Question: which of 10 crystals of space group I-42m has a formation energy of -2.44 eV/atom, within 0.10 eV/atom? We calculate the formation energy with MACE-MPA-0 in MACE, one candidate at a time.

Earlier calculations give the volume per atom for each candidate, as follows.

| candidate | volume per atom (Å³) |
|---|---|
| SrLaTi2O6 | 12.33 |
| NiPb3P4 | 26.09 |
| TiZnCu2S4 | 19.51 |
| Mo3P | 14.27 |
| CaHfAl2O6 | 10.02 |
| Au2HgSiSe4 | 26.38 |
| Zr2InAgO6 | 13.50 |
| Li3SbS4 | 22.18 |
| Zr2HfTiS8 | 20.65 |
| LiLaTi2O6 | 11.59 |

In earlier results for crystals of space group I-42m, volume per atom and formation energy mostly rise together: a larger volume per atom, a higher formation energy. That tells us where to look.

We start with Li3SbS4, which gives -0.86 eV/atom.

Above target. Next is Mo3P, with a smaller volume per atom of 14.27 Å³. Result: -0.35 eV/atom.

That is further off, although the volume per atom of Mo3P pointed the other way. So the volume per atom is only a guide. The search continues. Since that is too high, we pick a crystal with a smaller volume per atom, namely CaHfAl2O6 at 10.02 Å³. It gives -3.19 eV/atom.

A linear estimate puts the required volume per atom at about 11.14 Å³. Among the remaining crystals LiLaTi2O6, at 11.59 Å³, is nearest. Its result is -3.16 eV/atom.

The value falls short. A larger volume per atom should help, so Zr2InAgO6, at 13.50 Å³. It gives -2.37 eV/atom.

That matches the target of -2.44 eV/atom, so this crystal is the one, found after five runs.